# Searching among crystals of three elements for a set value of formation energy

Among 13 crystals of three elements, which one has a formation energy of −3.358 eV/atom? The tolerance is 0.100 eV/atom. Candidates are calculated one after another with PBE in VASP 6.6.1. The following table gives the mean atomic mass of all candidates. These values were available before the search.

```
candidate   structure  mean atomic mass (u)
ErCrSb3          Pbcm                   117
Ba3SiO5        I4/mcm                    58
Ti2NbAl8           Cm                    37
YAl2N3             Cm                    31
Si2Te3S            C2                    79
SmAuSi         P4/nmm                   125
Sc3AlO6            Cm                    26
Ga3As2P            Cc                    65
Mn2BiSb         P-6m2                   110
Ca5Ni14B10       Fmmm                    39
AlIn4As5           Cm                    86
TiTaN          P4/nmm                    81
Sc2AlN3            R3                    26
```

For crystals of three elements, earlier results link the mean atomic mass and the formation energy. Where the mean atomic mass is higher, the formation energy is mostly higher. This guides the selection. Candidate one is TiTaN. Its calculated formation energy is −0.774 eV/atom. The value is above the target. The next candidate needs a lower mean atomic mass. Sc3AlO6 has 26 u and gives −3.301 eV/atom. This crystal meets the requirement. The search ends after two runs.